This study identifies, by calculation, the biaxial strain in the (001) plane required for the minimum direct gap of PbCl2 (Pnma) to equal 4.37 eV within 0.01 eV. All runs use r2SCAN as implemented in GPAW. Runs are available exclusively at 0, +1.5, +3 and +4.5 %, and no intermediate settings were examined.

The search begins at 0 %, where the value is 4.40 eV. The starting setting lay at the end of the available range and produced a value that was too high. Only settings on one side are thus admissible, and +3 %, tested next, gives 4.31 eV. A straight line through the last two runs reaches the target at approximately +1.0 %. The nearest available setting, +1.5 %, gives 4.36 eV. Agreement with 4.37 eV is thus achieved within the tolerance, concluding the search after three runs.